Searching over the biaxial strain in the (001) plane to reach a target volume per atom for BaSrZr2O6 (P4/mmm)

Our goal was a volume per atom of 14.074 Å³, within 0.050 Å³, for BaSrZr2O6 (P4/mmm). The question was which biaxial strain in the (001) plane gave this, and we found out by calculation with LDA in VASP. We could only run calculations at -4.5, -3, -1.5 and 0 %, so we limited the search to these settings.

Our first run was at -1.5 %. It gave 13.740 Å³. We were too low at this stage. Since stretching a crystal usually gives it more volume, we moved to 0 %, on the side that should correct this. That run gave 14.061 Å³. This was within the tolerance, so the search stopped here.